This entry seeks, among 12 films with (100) faces, one with an ionisation energy of 6.901 eV, within 0.090 eV. The ionisation energy is calculated for one candidate at a time with PBEsol in VASP 6.6.1. The table lists the band gap for each candidate, known from earlier calculations.

```
candidate,crystal structure,film,band gap (eV)
GaIn2P3(100),I-4m2,6.1 Å,0.35
MgCdF4(100),Cmmm,7.0 Å,3.77
AlIn2Cu3O6(100),C2/m,5.1 Å,1.06
Ta2O5(100),Pmmn,5.8 Å,2.30
HgCdTe2(100),Pmn2_1,9.2 Å,1.20
Ga5SbP4(100),I-4m2,7.9 Å,0.47
ScGaN2(100),Pmn2_1,5.0 Å,1.83
GaIn4P5(100),Imm2,4.1 Å,1.70
TiGeO4(100),Pmn2_1,8.7 Å,2.16
LaYV2O8(100),I-4m2,3.6 Å,3.30
CdHgS2(100),Pna2_1,10.8 Å,0.94
ZrO2(100),P4_2/nmc,5.4 Å,2.55
```

Earlier results for films with (100) faces show that those with a larger band gap mostly have a higher ionisation energy. This guides the choice among the candidates.

HgCdTe2(100) comes first. Its ionisation energy is 5.236 eV.

With the result too low, ZrO2(100) is chosen for its larger band gap of 2.55 eV. It returns 4.736 eV.

The result for ZrO2(100) moved away from the target, against the rule of thumb, so the band gap is not all that counts. Since the result falls short of the target, MgCdF4(100) follows, its band gap being larger at 3.77 eV. The result is 8.482 eV.

Joining the two latest results by a straight line points to a band gap of roughly 3.26 eV. LaYV2O8(100), with 3.30 eV, is nearest among those left and yields 6.874 eV.

That value meets the target of 6.901 eV, so this crystal is the one looked for.